This section describes how I searched 15 crystals that contain tantalum for a density of 12.3 g/cm³ (within 0.3 g/cm³), computing the density for each candidate in turn with PBEsol in VASP. Each candidate's mean atomic mass is known in advance, as shown in the table below.

| candidate | mean atomic mass (u) |
|---|---|
| Ta4As3P (C2) | 122.4 |
| TaPtSi (Pnma) | 134.7 |
| HfTaNb2C4 (R3m) | 74.2 |
| TaVAl2O8 (I-4) | 34.5 |
| TiTaAlRu (P4mm) | 89.2 |
| TaMoN2 (P-3m1) | 76.2 |
| TaBi2SbO10 (P4mm) | 62.9 |
| YTaO4 (I4_1/amd) | 55.6 |
| TaSN (C2/m) | 75.7 |
| Ca2TaSnO6 (P4/mmm) | 47.6 |
| Ta3W2MoN6 (P3) | 90.9 |
| TaNbMoP3 (Amm2) | 77.1 |
| ScTaInC (P-6m2) | 88.2 |
| Ta3SbSe10 (Pmm2) | 103.9 |
| TaMo2B6 (P6/mmm) | 48.6 |

To choose among the candidates, I relied on earlier results for crystals that contain tantalum: in these, the density is mostly higher where the mean atomic mass is higher.

1. For the first candidate, TaSN, the calculation gives 6.7 g/cm³.
2. To raise the result, I turned to Ta4As3P, which has a higher mean atomic mass of 122.4 u. Its result is 12.2 g/cm³.

With this result, the crystal meets the target value 12.3 g/cm³, and no further candidates were needed.